**Finding a wanted lattice parameter a among crystals of space group P3m1 that contain tin**

The search covers 17 crystals of space group P3m1 that contain tin. The goal is a lattice parameter a of 4.228 Å within 0.040 Å, calculated for each candidate in turn with PBE+D3(BJ) in CP2K. The mean atomic mass is known for all candidates and appears in the following table.

| candidate | mean atomic mass (u) |
|---|---|
| Sn4Se3S5 | 72.67 |
| Si3GeSnC3 | 38.95 |
| Sn3SeS5 | 66.16 |
| ZnSnAs2 | 83.48 |
| SnSeS | 76.58 |
| GeSn3C2 | 75.46 |
| GeSn3 | 107.19 |
| Si4SnC5 | 29.11 |
| GeSnAs2 | 85.30 |
| SrGaSnH | 69.27 |
| SnGeSiC | 57.86 |
| SnTeS | 92.79 |
| Sn2SeS3 | 68.76 |
| SiGe4Sn3 | 84.34 |
| Sn2Se3S | 84.40 |
| Ge3Sn | 84.15 |
| SiSn3 | 96.05 |

We pick candidates with a simple rule that holds for crystals of space group P3m1 that contain tin: a higher mean atomic mass usually comes with a larger lattice parameter a.

You start with Si3GeSnC3, which gives 3.383 Å.

Since the value falls short of the target, Ge3Sn comes next, with a higher mean atomic mass of 84.15 u. It gives 4.196 Å.

That matches the target of 4.228 Å, and the search ends after two runs.